# Finding the strain along [110] under uniaxial stress that gives AlAs (zinc blende) a chosen uniaxial stress

Problem: find the strain along [110] under uniaxial stress for which the calculated uniaxial stress of AlAs (zinc blende) lies within 0.3 GPa of -3.2 GPa. Method: optB88-vdW, in VASP. Only the following settings are available for runs: -3, -1.5, +1.5 and +3 %.

A first calculation at -1.5 % yields -1.6 GPa.
Our current result is too high. We know that more stretching needs more tensile stress, and this tells us to move to -3 %. There the value is -3.4 GPa.
We have reached the target of -3.2 GPa within the tolerance, which ends the search.